## Finding a crystal with a chosen ionisation energy among films that contain antimony

Among 10 films that contain antimony, one is sought whose ionisation energy is 4.550 eV within 0.030 eV. Calculations with PBE in Quantum ESPRESSO are run on one candidate after another.

Here is the band gap of each candidate, from earlier calculations.

<table>
<tr><th>candidate</th><th>crystal structure</th><th>film</th><th>band gap (eV)</th></tr>
<tr><td>GaInSbAs(100)</td><td>Pmm2</td><td>10.9 Å</td><td>0.43</td></tr>
<tr><td>In4SbAsP2(010)</td><td>Cm</td><td>10.9 Å</td><td>0.72</td></tr>
<tr><td>In3Sb2P(11-20)</td><td>P3m1</td><td>4.5 Å</td><td>1.29</td></tr>
<tr><td>Al5SbAsP3(100)</td><td>–</td><td>8 Å, Sb at the surface</td><td>1.22</td></tr>
<tr><td>Al6Ga4Sb5As5(100)</td><td>–</td><td>8 Å, Sb at the surface</td><td>0.60</td></tr>
<tr><td>CdSiSbN(11-20)</td><td>P3m1</td><td>7.8 Å</td><td>0.97</td></tr>
<tr><td>AlGaSbP(11-20)</td><td>P3m1</td><td>4.1 Å</td><td>1.61</td></tr>
<tr><td>Ga4SbAs2P(010)</td><td>Cm</td><td>8.2 Å</td><td>1.02</td></tr>
<tr><td>Al3GaSb4(11-20)</td><td>R3m</td><td>11.0 Å</td><td>0.58</td></tr>
<tr><td>CdSb(001)</td><td>Pbca</td><td>4.4 Å</td><td>1.04</td></tr>
</table>

Earlier results for films that contain antimony show that those with a larger band gap mostly have a higher ionisation energy. We use this to choose the next candidate.

The first candidate is CdSiSbN(11-20). Its ionisation energy comes out at 4.809 eV. The last result sits above the target. Next comes In4SbAsP2(010), with its smaller band gap of 0.72 eV, and it gives 4.893 eV. Against the rule of thumb, In4SbAsP2(010) ends up further from the target. The band gap is not the only thing that matters here. Since the result is too high, we turn to GaInSbAs(100), which has a smaller band gap (0.43 eV). It gives 4.549 eV. This crystal meets the target, and we stop.